The question is at which strain along [0001] under uniaxial stress the band gap of ScGaO3 (P6_3/mmc) comes to 2.77 eV, within 0.01 eV. It was answered by calculations with AM05 using SIESTA 5.4.2. Relaxation of the crystal structures had been carried out with PBEsol before these calculations. Results can be obtained at -2, -1, 0, +1 and +2 %, and at no other settings.

At 0 %, the first calculation yielded 2.82 eV. The result exceeds the target. Since one run cannot indicate the direction, a further run was made at +2 %, which yielded 2.72 eV. By a linear estimate, the target is reached at about +1.0 %. The run at the nearest setting, +1 %, yielded 2.77 eV. As this falls within the tolerance, no further settings were examined.